There are 9 crystals that contain phosphorus. We need one with an effective hole mass of 1.275 mₑ within 0.080 mₑ. Each candidate is run separately with rev-vdW-DF2 in Quantum ESPRESSO 7.5.

From earlier calculations, the band gap of every candidate is known. It is listed below.

```
candidate  structure  band gap (eV)
B2PN              Pm            1.5
AlSiPS          P3m1            0.9
SiPbSbP          R3m            0.4
GeP             C2/m            0.4
AgPO3            R3m            1.2
PtSnP2Se6         C2            0.6
NaPO3            R3m            2.7
B6PN5          P-6m2            0.4
GaAsP2S6        P2_1            0.9
```

Earlier results on crystals that contain phosphorus are used here. In that group, the effective hole mass is mostly larger where the band gap is larger.

1. Run 1 is NaPO3. The effective hole mass comes out at 2.231 mₑ.
2. Above target. Next candidate: B2PN, whose band gap is smaller at 1.5 eV. Result: 1.286 mₑ.

This is the crystal in question, and the search is done.